### Which of the crystals that contain lead has the band gap we are after?

Out of 11 crystals that contain lead, which one comes to a band gap of 2.635 eV, within 0.200 eV? We check the candidates one after another with GLLB-SC in GPAW 26.7.0. For the geometry, an earlier relaxation with r2SCAN was used. The mean atomic mass of every candidate is already known:

```
candidate	structure	mean atomic mass (u)
Pb3TeSe2	Immm	151.2
HgPb5S6	P-6m2	119.1
PbZrO3	P4mm	69.3
Pb3Te2Se	P-3m1	159.3
SiSnPb2As4	I-4	107.6
CsPbF3	cubic perovskite	79.4
PbTiO3	cubic perovskite	60.6
PbSe	rock salt	143.1
CsPbI3	cubic perovskite	144.2
HfPbO3	Amm2	86.7
Zn3PbTe2Se2	Pm	102.1
```

For crystals that contain lead, earlier results show that mean atomic mass and band gap tend to move in opposite directions: a higher mean atomic mass mostly means a smaller band gap. We use this to pick the next candidate. The search begins with HgPb5S6, giving 0.648 eV. Since the value falls short, we look for a lower mean atomic mass and choose CsPbF3, with 79.4 u. Its result is 5.231 eV. A linear estimate from the last two results points to a mean atomic mass near 101.9 u. Of those still untested, Zn3PbTe2Se2 is closest at 102.1 u, and it comes out at 1.094 eV. A straight line through the last two results puts the target at a mean atomic mass of about 93.6 u. Of the crystals left, HfPbO3 comes closest, at 86.7 u, and it gives 4.794 eV. Here the search runs out of options. The results and the rule behind the search agree that the mean atomic mass should lie between 86.7 u and 102.1 u, and no candidate we have not yet tried comes within those bounds. For comparison, Zn3PbTe2Se2 got closest, at 1.094 eV.